Finding, among crystals of space group Im-3m, a crystal that meets a required maximum atomic spin moment

The question here is which of 15 crystals of space group Im-3m has a maximum atomic spin moment of 1.9 μB, within 0.2 μB. The maximum atomic spin moment is calculated with PBE+U in VASP 6.6.1, for one candidate at a time. Previous calculations have already established the volume per atom of the candidates, and these values are listed here.

| candidate | volume per atom (Å³) |
|---|---|
| Mn3SbF12 | 16.87 |
| Gd3Mg2Ni6 | 17.19 |
| Fe3BiF12 | 17.03 |
| Rb4Mn3ZnF12 | 15.68 |
| AlCo3F12 | 13.63 |
| Mn3BiF12 | 16.97 |
| Mn3AsF12 | 16.15 |
| Mn3PF12 | 15.68 |
| Eu3Pd6Ge2 | 20.87 |
| Cs4MgCo3F12 | 15.58 |
| Na4NiCu3F12 | 12.81 |
| Mn3NF12 | 13.96 |
| Gd4Ru7Ge6 | 17.60 |
| K4MgNi3F12 | 13.38 |
| Eu3Ni6Si2 | 16.46 |

The candidates are chosen with a rule drawn from earlier results for crystals of space group Im-3m, in which those with a larger volume per atom have mostly shown a larger maximum atomic spin moment.

We begin with Gd4Ru7Ge6, for which the calculation gives 6.9 μB. Being too high, this points towards a smaller volume per atom. The candidate Na4NiCu3F12, with a volume per atom of 12.81 Å³, gives 1.8 μB. With this value inside the tolerance, the crystal in question has been found.